### LaAl3Au (I4mm) and pressure: a step-by-step search for a wanted lattice parameter c

The task is to find the pressure at which LaAl3Au (I4mm) has a lattice parameter c of 10.82 Å, give or take 0.01 Å. We use r2SCAN+rVV10 in VASP and try one setting after another. Only 0, 1.5, 3 and 6 GPa are available as settings for the runs, and any answer must be chosen from among them.

A first run at 0 GPa gives us 10.90 Å. With a value that is too high, we can use what physics tells us to pick the next setting. In this case pressure usually shortens the lattice parameters, which points toward 1.5 GPa, and that setting gives 10.86 Å. A straight line through the last two runs reaches the target at about 3.0 GPa. The nearest setting available is 3 GPa, and it gives 10.82 Å. This is close enough to 10.82 Å to count as a match, so no further runs are needed. In total we made three runs.

The following table sums up each run discussed so far, starting with the earliest.

```
pressure (GPa)  c (Å)
0               10.90
1.5             10.86
3               10.82
```